# The band gap of crystals that contain nitrogen and the search for a prescribed value

The aim is to identify, among 12 crystals that contain nitrogen, one with a band gap of 7.139 eV within 0.200 eV. The candidates are calculated one after the other with r2SCAN in GPAW. All calculations were performed on structures that had been relaxed with PBEsol beforehand. For all candidates the mean atomic mass is known in advance. The values are given in the following table.

| candidate | structure | mean atomic mass (u) |
|---|---|---|
| Ga5InN6 | Cm | 45.6 |
| Ta2NbN3 | P-62m | 82.8 |
| InAu2N | P4/mmm | 130.7 |
| AlN | zinc blende | 20.5 |
| BNO4 | I-4 | 14.8 |
| Ga4As3N | P-43m | 64.7 |
| Hf2MoN3 | P-3m1 | 82.5 |
| YAl4BN6 | P3m1 | 24.3 |
| SiGeN2O | Cm | 28.9 |
| LiSnNO | Pca2_1 | 38.9 |
| AlMoN2 | P-3m1 | 37.7 |
| Al2GaInN4 | P2/m | 36.8 |

The choice is guided by a trend seen in earlier results for crystals that contain nitrogen: among them, a higher mean atomic mass mostly goes with a smaller band gap.

A value of 0.000 eV results for Ga4As3N, the first candidate. This result is too low, so a crystal with a lower mean atomic mass is taken next: BNO4, with a mean atomic mass of 14.8 u. It gives 7.223 eV. The target of 7.139 eV is met within the tolerance, and the search among the crystals ends here.